We look for the share of Cu replaced by Ag at which CuCl (zinc blende) has a lattice parameter a of 5.508 Å. A difference of 0.030 Å is allowed. The runs use revPBE in SIESTA 5.4.2. The available settings are 0, 25, 75 and 100 %. Runs at any other setting are not possible.

We start at 25 %. The result is 5.661 Å. This is too high. One run does not show which way to go, so we try 75 %. It gives 5.962 Å.

The result moved further from the target. A run on the other side, at 0 %, gives 5.510 Å. The value matches 5.508 Å within the tolerance, and no further run is needed.

The next table gives every run from this text, from first to last.

| share replaced (%) | a (Å) |
|---|---|
| 25 | 5.661 |
| 75 | 5.962 |
| 0 | 5.510 |